We are given 10 crystals of space group P2/m. We look for one whose bulk modulus equals 90.62 GPa to within 5.00 GPa. Each candidate is calculated separately with r2SCAN in VASP. Before starting, we collect the mean nearest-neighbour distance of each candidate. These results come from earlier calculations and appear in the table below.

| candidate | mean nearest-neighbour distance (Å) |
|---|---|
| PtSnS4 | 2.4225 |
| YSc2AlN4 | 2.2239 |
| BaSrPb4 | 3.1968 |
| Y2ScInN4 | 2.3457 |
| Sc2AlGaN4 | 2.1311 |
| Y2ScAlN4 | 2.2606 |
| YSc2InN4 | 2.2927 |
| YGa2InN4 | 2.1727 |
| Sc2AlInN4 | 2.1848 |
| Y2ScGaN4 | 2.2620 |

We can use a trend found in earlier results for crystals of space group P2/m. In these crystals, the bulk modulus is mostly lower where the mean nearest-neighbour distance is larger. That guides our choice. A first calculation for Y2ScGaN4 yields a bulk modulus of 180.27 GPa. Too high. Next comes PtSnS4, with a larger mean nearest-neighbour distance of 2.4225 Å. It yields 93.39 GPa. The result agrees with the target 90.62 GPa within the tolerance. The search ends with this crystal after two runs.